Among 9 crystals of space group Pnma, which one has a formation energy of -2.211 eV/atom? The tolerance is 0.050 eV/atom. Candidates are calculated one after another with PBE+U in VASP 6.6.1. Each candidate's mean atomic mass is already known. The table below shows these values.

| candidate | mean atomic mass (u) |
|---|---|
| CrIn2O3 | 54.9 |
| CaMnCoO4 | 31.1 |
| GdPt2Si | 143.9 |
| NdEuCuS3 | 76.0 |
| MnSnBO4 | 35.5 |
| TiMnTlO4 | 53.0 |
| NiCuAgO2 | 52.4 |
| KVPbO4 | 51.6 |
| GdPtGe | 141.7 |

The choice of candidates follows a trend seen in earlier results for crystals of space group Pnma. In these, a higher mean atomic mass usually comes with a higher formation energy.

The first candidate is GdPtGe. Its formation energy comes out as -1.073 eV/atom. The value is above the target. The next candidate needs a lower mean atomic mass. NdEuCuS3 has 76.0 u and gives -1.900 eV/atom. The target is estimated at a mean atomic mass of about 51.3 u by a straight line through the last two points, and KVPbO4, with 51.6 u, is the closest remaining choice. It gives -2.197 eV/atom. This is the crystal that was looked for. No further candidates need to be checked.